The question was at which biaxial strain in the (001) plane AlGaIn2P4 (P-4m2) would have a volume per atom of 23.729 Å³, to within 0.020 Å³. Calculations with PET-OMat-S in UPET were used to answer it. The only settings at which runs could be carried out were -1, -0.5, 0, +0.5 and +1 %.

The first run, at 0 %, gave 23.488 Å³. At this point the value was too low. From physics, stretching a crystal usually gives it more volume. Following this, +0.5 % was run next and gave 23.604 Å³. A linear estimate based on the last two runs gave about +1.04 %. The run at the nearest available setting, +1 %, gave 23.720 Å³. The result was within the tolerance, and the search ended here after three runs.

For reference, the runs from this section were collected in the following table in the order they were made.

\begin{tabular}{lr}
\hline
strain (\%) & volume per atom (Å³) \\
\hline
0 & 23.488 \\
0.5 & 23.604 \\
1 & 23.720 \\
\hline
\end{tabular}